## Tuning the heat capacity at 300 K of TaC (rock salt) by share of Ta replaced by Hf

Calculations with PET-OMAD-S, carried out in UPET, are used to find the share of Ta replaced by Hf at which TaC (rock salt) has a heat capacity at 300 K of 18.73 J/(K·mol of atoms), to within 0.04 J/(K·mol of atoms). At settings other than 0, 25, 50, 75 and 100 %, no runs could be done.

At 100 %, the first calculation yields 19.36 J/(K·mol of atoms).

At the outermost setting the first result exceeds the target. The remaining candidates all lie on one side of it, so 50 % follows, with the result 18.73 J/(K·mol of atoms). With this value the tolerance is met, and the search is complete.